Finding the pressure at which the basal-plane product of resistivity and mean free path of PdTe2 (CdI2 type) is 12.866 ×10⁻¹⁶ Ω m², within 0.070 ×10⁻¹⁶ Ω m², took several r2SCAN calculations in the unnamed plane-wave code, which I describe below. Runs are possible only at 0, 1, 2 and 3 GPa, so that is the set of settings to choose from.

At 0 GPa, the first calculation came out at 13.535 ×10⁻¹⁶ Ω m².

Because the run at the end of the range already gave too high a value, the remaining candidates all lay on one side of it. Of those, 2 GPa was next, and it gave 12.865 ×10⁻¹⁶ Ω m². Since this lies within the tolerance, the search was complete after two runs.